### Screening crystals that contain manganese for a crystal with a given density

Among 13 crystals that contain manganese, we look for one with a density of 4.261 g/cm³, to within 0.200 g/cm³. Calculations use HSE06 in the unnamed code, one candidate per run. The mean atomic mass of each candidate is already known and listed below:

| candidate | structure | mean atomic mass (u) |
|---|---|---|
| Mn2CdReGe2 | Cccm | 92 |
| MnCo2Ge | Heusler | 61 |
| MnO | wurtzite | 35 |
| Mn2P | I4/mcm | 47 |
| MgMnW2O8 | P2 | 48 |
| Mn2FeC6N6 | P-31m | 21 |
| MnCd3Te4 | P-43m | 113 |
| MnCu3Se2S2 | Cmm2 | 58 |
| La2MnCdO6 | R-3 | 54 |
| MnCoAuGe | F-43m | 96 |
| MnGaRu2 | Heusler | 82 |
| MnCoRhGe | F-43m | 72 |
| MnPdO2 | R-3m | 48 |

We choose candidates with one rule in mind: in earlier results for crystals that contain manganese, those with a higher mean atomic mass mostly had a higher density. For MnGaRu2, the first crystal calculated, the density is 10.138 g/cm³. That result is too high, so a crystal with a lower mean atomic mass comes next: Mn2FeC6N6, whose mean atomic mass is 21 u. It gives 2.612 g/cm³. A straight line through the last two results puts the target at a mean atomic mass of about 34 u. Of the remaining candidates, MnO comes closest, with 35 u, and gives 4.309 g/cm³. That matches the target within the tolerance. This crystal is the one we were looking for.